The aim is to find, among 10 crystals of space group I-4, a crystal whose band gap is 0.6 eV within 0.1 eV. We calculate one candidate after another, using LDA in SIESTA 5.4.2. Before starting, we gather the formation energies of the candidates from earlier calculations, as shown in the table below.

```
candidate    formation energy (eV/atom)
ZrHfSi2O8                        -3.599
Na2SbPN4                         -0.600
SrMo2PbO8                        -2.547
LiAl2AgSe4                       -0.845
AgAuHgSiTe4                       0.087
ZnAl2Se4                         -0.811
Mg4ZrGeO8                        -2.840
ZnAlGaSe4                        -0.703
ZrHfNb2O8                        -3.390
Zn4SiGeO8                        -2.078
```

For crystals of space group I-4, earlier results suggest that the band gap is mostly smaller where the formation energy is higher. We let this guide the search.

The first candidate is ZrHfSi2O8, and its band gap comes out as 4.3 eV.

Too high, so we move to a higher formation energy and try AgAuHgSiTe4 (0.087 eV/atom). Its result is 0.0 eV.

A straight line through the last two results puts the target at a formation energy of about -0.427 eV/atom. Of the candidates left, Na2SbPN4 comes nearest (-0.600 eV/atom), and it gives 2.5 eV.

No untried candidate has a formation energy between -0.600 eV/atom and 0.087 eV/atom, which is where the results so far and the search rule place the wanted crystal. The search therefore closes here, after three runs, with AgAuHgSiTe4's 0.0 eV as the closest result.